For K2TaNbO6 (Fm-3m), the question is which share of K replaced by Na gives a lattice parameter a of 7.9878 Å within 0.0040 Å. Each run is a SevenNet-l3i5+D3(BJ) calculation in SevenNet. The answer is limited to the computed settings, which are 0, 25, 50, 75 and 100 %.

At 0 %, the starting point, the result is 8.0446 Å. Because the first run, at the end of the range, gave too high a value, all remaining candidates lie on one side. The next is 50 %, with a result of 7.9995 Å. Continuing in the same direction, the run at 100 % gives 7.9541 Å. Runs at 50 % and 100 % bracket the target. A run at 75 % gives 7.9797 Å. Between the neighbouring settings 50 % and 75 %, the result crosses the target of 7.9878 Å, but both values miss the tolerance. Closest is 75 %, giving 7.9797 Å. A straight line through the two results meets the target at roughly 65 %.

The table below gives every run in the order it was made.

```
share replaced (%)	a (Å)
0	8.0446
50	7.9995
100	7.9541
75	7.9797
```